This section asks what share of Rb replaced by Ag brings the density of RbCl (rock salt) to 5.715 g/cm³. A tolerance of 0.100 g/cm³ applies, and the calculations use PBEsol in CP2K 2026.2. Runs can be carried out at 0, 25, 50, 75 and 100 %, and at no other setting.

The first setting tried is 50 %. It gives 3.973 g/cm³. This value is too low. One run does not show which way to move, so a second run is made at 0 %. It gives 2.819 g/cm³. The value went in the wrong direction. The next run, at 75 %, lies on the other side and gives 4.780 g/cm³. The direction was correct, but the step was too short. The search continues at 100 %, which yields 5.774 g/cm³. This result is within the tolerance. No further run is needed.